Which of 11 crystals that contain gallium has an effective electron mass of 0.337 mₑ, within a tolerance of 0.020 mₑ? To answer this, the effective electron mass is computed for each candidate in turn with r2SCAN in GPAW 26.7.0. The crystal structures used in these calculations had previously been relaxed with PBE. Earlier calculations provide the minimum direct gap of each candidate, as listed in the following table.

<table>
<tr><th>candidate</th><th>structure</th><th>minimum direct gap (eV)</th></tr>
<tr><td>Al3GaIn2N6</td><td>P31m</td><td>1.9</td></tr>
<tr><td>AlGa7As8</td><td>Cm</td><td>0.8</td></tr>
<tr><td>AlGa2InO6</td><td>P-3m1</td><td>2.6</td></tr>
<tr><td>GaBO3</td><td>R-3c</td><td>4.4</td></tr>
<tr><td>GaCuAsCl</td><td>I2_12_12_1</td><td>0.6</td></tr>
<tr><td>LiGaF4</td><td>R-3m</td><td>5.4</td></tr>
<tr><td>Al5GaN6</td><td>R3</td><td>4.3</td></tr>
<tr><td>Al2GaBN4</td><td>Pm</td><td>4.1</td></tr>
<tr><td>AlGa5As2P4</td><td>P3m1</td><td>1.2</td></tr>
<tr><td>Lu2GaInO6</td><td>P-6m2</td><td>2.6</td></tr>
<tr><td>Al2Ga3InP6</td><td>Pm</td><td>1.8</td></tr>
</table>

Earlier results for crystals that contain gallium show that those with a larger minimum direct gap mostly have a larger effective electron mass, and this tendency guides the choice of candidates.

The first candidate is AlGa7As8, and its effective electron mass comes out at 0.044 mₑ. Because this value is below the target, the next calculation concerns Al2GaBN4, whose minimum direct gap is larger, at 4.1 eV. It returns 0.331 mₑ. Accordingly, this is the crystal sought, and no further candidates need to be examined.